The biaxial strain in the (11-20) plane is varied for MgZn2Te3 (P3m1). The aim is a strain normal to the plane of -1.155 %, with a tolerance of 0.100 %. VASP computes each run with r2SCAN. The available settings are -1.6, -0.8, +0.8 and +1.6 %. No others can be used.

The first run is at -0.8 %. It gives 0.673 %. The value so far is too high. We know that a crystal that is stretched in a plane usually gets thinner across it. The next setting is therefore +0.8 %. It gives -0.666 %.

The linear estimate from the last two runs is about +1.38 %. We run the nearest setting, +1.6 %. The result is -1.197 %. This matches the target of -1.155 % within the tolerance. The search ends after three runs.